Take Sn2Se3S (P3m1). We change its biaxial strain in the (0001) plane until the density is 5.695 g/cm³, within 0.007 g/cm³. The calculations are PET-OMat-S+D3(BJ), done in UPET. The catch is that runs exist for -2.25, -1.5, -0.75 and 0 % and for nothing in between.

Start with 0 %. The value comes out at 5.645 g/cm³. The value came out too low. What we know is that stretching a crystal usually lowers its density. So -1.5 % is the sensible next step. It gives 5.709 g/cm³. Between -1.5 % and 0 % the value crosses the target. We try -0.75 % in that range and get 5.674 g/cm³. So no available setting meets the target of 5.695 g/cm³. The neighbours -1.5 % and -0.75 % bracket it. Both results miss the tolerance. The nearer one is -1.5 %, giving 5.709 g/cm³. A linear estimate puts the target at about -1.20 %.